In this protocol the biaxial strain in the (001) plane is varied until the mean nearest-neighbour distance of SrEuTi2O6 (I-42m), calculated with PBEsol in VASP, matches 2.066 Å within 0.001 Å. The setup permits computations at -1.5, -0.75, 0, +0.75 and +1.5 %, and no further settings are included in the series.

At 0 %, the starting point of the search, the result is 2.073 Å. As the current result is too high and stretching a crystal usually moves its atoms apart, the search continues on the side this indicates, with -0.75 %. That run gives 2.066 Å. That is close enough to the target, so the search stops at this point, having taken two runs.